The band gap of 11 crystals that contain lithium is calculated one candidate at a time, with PBEsol in VASP, until one comes within 0.2 eV of 5.1 eV. For each candidate, the formation energy has been determined in earlier calculations:

| candidate | formation energy (eV/atom) |
|---|---|
| Li2BeSnS4 (I-4) | -0.97 |
| LiAlO2 (Pna2_1) | -2.80 |
| Li3PdPt6 (Pm) | -0.35 |
| LiBiSe2 (R3m) | -0.54 |
| Li4H4SeSO10 (P1) | -1.57 |
| LiGa (Fd-3m) | -0.34 |
| SrLiAl2InP4 (P-42m) | -0.50 |
| Li2AlGaTe4 (Pc) | -0.62 |
| Li2Si (R-3m) | -0.22 |
| CsLiCl2 (P4/nmm) | -1.95 |
| LiNb2AgO6 (R32) | -2.27 |

For crystals that contain lithium, a higher formation energy has in earlier results usually been accompanied by a smaller band gap. The next candidate was selected accordingly. Li2AlGaTe4 is calculated first and gives 1.8 eV. This result is too low, so a crystal with a lower formation energy is taken next: CsLiCl2, with -1.95 eV/atom. It gives 5.2 eV. Its value lies within the tolerance, and it is thus the crystal sought.